### Search for a target band gap among crystals that contain tin

Calculations with PBE+D2 in Quantum ESPRESSO 7.5 are used to identify, among 12 crystals that contain tin, a crystal with a band gap of 3.823 eV, within 0.080 eV. Candidates are taken one at a time. The crystal structures were relaxed beforehand with PBE, a different method from the one used for these values. Known values of the mean atomic mass for all candidates are given in the table.

| candidate | mean atomic mass (u) |
|---|---|
| Ge3Sn3N8 (Pm) | 49.0 |
| SiSn (zinc blende) | 73.4 |
| SnO2 (Pa-3) | 50.2 |
| Si4SnC5 (P3m1) | 29.1 |
| Ge3Sn (P6_3mc) | 84.1 |
| Si2Ge3SnN8 (Pm) | 36.1 |
| GeSnO3 (Amm2) | 47.9 |
| Si3Sn (R3m) | 50.7 |
| SnO2 (rutile) | 50.2 |
| V3Sn (Pm-3n) | 67.9 |
| SiGe3Sn2N8 (Pm) | 42.5 |
| CaSnB2O6 (R-3) | 27.6 |

Previous results for crystals that contain tin show mean atomic mass and band gap varying in opposite directions in most cases, those with a higher mean atomic mass having a smaller band gap. This was used to direct the search.

1. The search begins with GeSnO3, which gives 1.077 eV.
2. This result is too low, so a crystal with a lower mean atomic mass is taken next: CaSnB2O6, with 27.6 u. It gives 3.768 eV.

This crystal is therefore the one sought.